# Crystals that contain tellurium: looking for a suitable minimum direct gap

Among 14 crystals that contain tellurium, the aim was to find one whose minimum direct gap is 0.6 eV, give or take 0.1 eV. Each candidate was calculated in turn with vdW-DF3-opt1, using Quantum ESPRESSO. The table below lists each candidate together with its mean atomic mass, known beforehand.

```
candidate,structure,mean atomic mass (u)
CdTe,R3m,120.0
SrPtTeO6,P312,56.3
Sn2TeSe,Pmn2_1,111.0
LiAgB2Te4,I-4,80.9
MgTe,R3m,76.0
Al2TeSeS,Cc,58.5
Ga2TeSeS,Cc,75.6
Ge2TeSe,Pmn2_1,88.0
Sb2Te3,P-3m1,125.3
PTeI,P3m1,95.2
MgTe,NiAs type,76.0
Pb2TeSe,Pmn2_1,155.2
ZnTe,wurtzite,96.5
SbTeI,P3m1,125.4
```

I chose candidates with one trend in mind: in earlier results for crystals that contain tellurium, those with a higher mean atomic mass tend to have a smaller minimum direct gap.

PTeI was calculated first and gave a minimum direct gap of 0.8 eV. That is too high, so the next candidate had a higher mean atomic mass: ZnTe, at 96.5 u. It gave 1.2 eV. So ZnTe broke the rule of thumb by moving away from the target, and the mean atomic mass isn't all that matters. The search carries on from here. Being above the target, this pointed towards a higher mean atomic mass, so I took CdTe next, with a mean atomic mass of 120.0 u, and got 0.6 eV. This crystal fits the target, so no further candidates needed checking.